# Setting the mean nearest-neighbour distance of NaSrTa2O6 (Cmmm) by means of biaxial strain in the (001) plane

At which biaxial strain in the (001) plane does the mean nearest-neighbour distance of NaSrTa2O6 (Cmmm) come to 2.086 Å, within 0.003 Å? The search answers this with LDA calculations in VASP. Calculations are available only at -2, -1, 0, +1 and +2 %.

The first run is at 0 %. It gives 2.108 Å.
A result that is too high calls for a change of setting. The change is chosen because stretching a crystal usually moves its atoms apart. -1 % is taken next. It yields 2.096 Å.
A linear estimate from the last two runs puts the target near -1.8 %. The closest setting that can be used is -2 %. The run there gives 2.085 Å.
The result matches the target of 2.086 Å within the tolerance. No further run is needed.